The question is what pressure brings the mean nearest-neighbour distance of NbAl4Mo (F222) to 2.6475 Å, give or take 0.0040 Å. It is settled by PBE calculations in VASP 6.6.1. Runs are possible only at 0, 5, 10 and 15 GPa.

First run at 0 GPa: the result is 2.6961 Å. So far the result is too high. It is known that pressure usually brings the atoms closer together. The search therefore moves to 5 GPa, which gives 2.6712 Å. The last two runs, joined by a straight line, point to about 9.8 GPa. The run is made at 10 GPa, the nearest setting, and gives 2.6474 Å. That meets the target of 2.6475 Å within the tolerance, so no further runs are needed.

Summary of every run, earliest first.

| pressure (GPa) | mean nearest-neighbour distance (Å) |
|---|---|
| 0 | 2.6961 |
| 5 | 2.6712 |
| 10 | 2.6474 |